Among 13 crystals that contain germanium, I looked for one with a mean nearest-neighbour distance of 1.934 Å within 0.030 Å, calculating the mean nearest-neighbour distance with PBE in VASP 6.6.1 for one candidate at a time.

The candidates and their known mean atomic masses are shown in the table below.

```
candidate    structure  mean atomic mass (u)
TiFe6Ge6        P6/mmm                    63
SiGe3Pb4            Pm                   134
Cu2GePbO4        P-3m1                    59
NiGe2        CdI2 type                    68
Ti2TaRu3Ge3       Amm2                    89
HfGeO4           P-6m2                    53
TiMoGe2          P-6m2                    72
GeSn         NiAs type                    96
NbSi2Ge4Pb          Pm                    81
Ni7PdSiGe7          Pm                    66
CuGe3Se3S          R3m                    69
GePbB2O6           R-3                    40
Co2Ni2Si3Ge         P1                    49
```

I chose candidates using a trend seen in earlier results for crystals that contain germanium: those with a higher mean atomic mass mostly also have a larger mean nearest-neighbour distance. The first candidate was GePbB2O6, for which I obtained a mean nearest-neighbour distance of 1.561 Å. This is too low, so I turned to a crystal with a higher mean atomic mass: Ni7PdSiGe7, whose mean atomic mass is 66 u. It gave 2.364 Å. A straight line through the last two results puts the target at a mean atomic mass of about 52 u. Of the remaining candidates, HfGeO4 comes closest, at 53 u, and it gave 1.809 Å. A linear estimate from the last two results places the target near a mean atomic mass of 56 u. The nearest remaining candidate is Cu2GePbO4, with 59 u, which gave 1.934 Å. This agrees with 1.934 Å within the tolerance, so no further candidates needed to be examined.